We search 11 crystals that contain hafnium for one with a transverse speed of sound of 4.29 km/s. A deviation of up to 0.07 km/s is accepted. Each candidate is calculated in turn with PBEsol in VASP. Earlier calculations give the volume per atom of each candidate. The table lists them.

```
candidate   structure  volume per atom (Å³)
HfSi2GeO8         P-1                 9.283
HfGeO3            R3m                13.810
HfTiSi2S8       I-4m2                19.640
HfTaIr6         Fm-3m                14.849
Hf2NbC3        I4/mmm                11.768
Hf4Si3GeS4      I-42m                16.320
Hf3SnO8          Immm                12.333
Zr2Hf3N5       I4/mmm                11.513
HfSiO4          F-43m                22.975
HfNbSi2          R-3m                17.502
HfPN3            Amm2                14.177
```

Within crystals that contain hafnium, crystals with a larger volume per atom mostly show a lower transverse speed of sound. This comes from earlier results. It guides which candidate we try.

First, HfSi2GeO8 is calculated. Its transverse speed of sound is 4.74 km/s. The result is too high. The search moves to a larger volume per atom. The next candidate is Hf2NbC3, at 11.768 Å³. It yields 4.29 km/s. The result lies within the tolerance. So this is the crystal sought.